## Finding the strain along [100] under uniaxial stress that gives SiGe2Pb (Pmm2) a target volume per atom

The task was to determine at which strain along [100] under uniaxial stress SiGe2Pb (Pmm2) has a volume per atom of 27.308 Å³ to within 0.020 Å³. I answered it with PBE runs in CP2K 2026.2. Only the settings -1.6, -0.8, 0, +0.8 and +1.6 % are open to me for calculations.

At 0 %, the first result was 27.516 Å³. So far the result is too high. It is known that stretching a crystal usually gives it more volume. On that basis I continued with -0.8 %, which gave 27.411 Å³. A straight line through the last two runs reaches the target at about -1.58 %. The nearest available setting is -1.6 %, which gave 27.311 Å³. With 27.311 Å³ at -1.6 %, the target of 27.308 Å³ is met after three runs.